We want to find the biaxial strain in the (0001) plane at which Ga2In2Sb3P (R3m) has a density of 5.222 g/cm³, allowing 0.010 g/cm³ either way. Each run is a calculation with PBE+D3 in CP2K. Runs are available at -1, 0, +1 and +2 % and at no other settings.

The first run, at +2 %, gives 5.069 g/cm³.

The result is too low, and stretching a crystal usually lowers its density. Following that, we choose 0 % for the next run and obtain 5.218 g/cm³. That result is close enough to 5.222 g/cm³, and we can stop.